Problem: which of 13 crystals with the zinc-blende structure has a minimum direct gap of 3.55 eV, within 0.20 eV? I calculate the minimum direct gap with HSE06@PBE in GPAW, one candidate at a time. The structures used here had already been relaxed with LDA.

Known in advance is the mean atomic mass of each candidate, as follows.

| candidate | mean atomic mass (u) |
|---|---|
| AlN | 20.5 |
| CdSe | 95.7 |
| BSb | 66.3 |
| AlSb | 74.4 |
| AlP | 29.0 |
| SiGe | 50.4 |
| ZnSe | 72.2 |
| InP | 72.9 |
| MgO | 20.2 |
| ZnS | 48.7 |
| ZnO | 40.7 |
| SrO | 51.8 |
| AlAs | 51.0 |

In earlier results for crystals with the zinc-blende structure, the minimum direct gap is mostly smaller when the mean atomic mass is higher. This tells me which candidate to try. I begin with AlP and get a minimum direct gap of 4.29 eV. To bring the value down I need a higher mean atomic mass, so I calculate ZnS (48.7 u) and find 3.55 eV. This crystal is the answer, and I need no further candidates.